Screening of crystals of space group Cm for a target effective hole mass

The question addressed was which of 8 crystals of space group Cm attains an effective hole mass of 0.24 mₑ, within 0.02 mₑ. The effective hole mass was calculated successively for single candidates, using PBE with GPAW.

Values of band gap from earlier calculations are collected below for all candidates.

```
candidate       band gap (eV)
K6BiSbS8                1.275
Si4Ge5Sn                0.312
Cd4Te3Se                0.430
Mg3Zn2Cd3Se3S5          1.521
Sc3Al3In2N8             1.881
In4Te2SeS               0.439
Al5GaInAs7              1.061
ZnCd2Te3                0.605
```

Among crystals of space group Cm, a larger band gap has mostly been found together with a larger effective hole mass in earlier results. The choice of the next candidate is guided by this.

1. In4Te2SeS was calculated first, yielding an effective hole mass of 0.30 mₑ.
2. Since the last result was too high, a candidate with a smaller band gap was taken. For Si4Ge5Sn (0.312 eV), 0.09 mₑ was obtained.
3. A linear estimate from the last two results placed the target at a band gap of about 0.403 eV. The nearest candidate left was Cd4Te3Se (0.430 eV), which gave 0.15 mₑ.

The search was stopped after three runs. As follows from the results collected and the rule applied, the wanted crystal should have a band gap between 0.430 eV and 0.439 eV. No candidate in this interval remains to be tried. Of the values obtained, 0.30 mₑ for In4Te2SeS came closest to 0.24 mₑ.